Among 9 crystals of space group Cmmm, we look for a minimum direct gap of 3.35 eV, within 0.08 eV. Calculations with PBE in VASP 6.6.1 test the candidates one after another.

Each candidate has a known formation energy. These values come from earlier calculations and are listed below.

| candidate | formation energy (eV/atom) |
|---|---|
| HfTeO4 | -2.15 |
| Hf3TiO8 | -3.28 |
| Ba3ZrHf2O9 | -3.35 |
| Ba4CaZr5O15 | -3.26 |
| Sc3InN4 | -1.32 |
| SiCO4 | -0.89 |
| BaSrZr2O6 | -3.29 |
| Si3GeO8 | -2.35 |
| Cs4HI2F | -1.46 |

We can use a trend here. Earlier results for crystals of space group Cmmm show that the minimum direct gap is mostly smaller where the formation energy is higher. This points to the next candidate.

The first candidate is Ba3ZrHf2O9. Its minimum direct gap comes out at 3.60 eV. That is too high. So a crystal with a higher formation energy comes next: Ba4CaZr5O15, whose formation energy is -3.26 eV/atom. It gives 3.32 eV. This is close enough to 3.35 eV. The answer is Ba4CaZr5O15, with 3.32 eV, after two runs.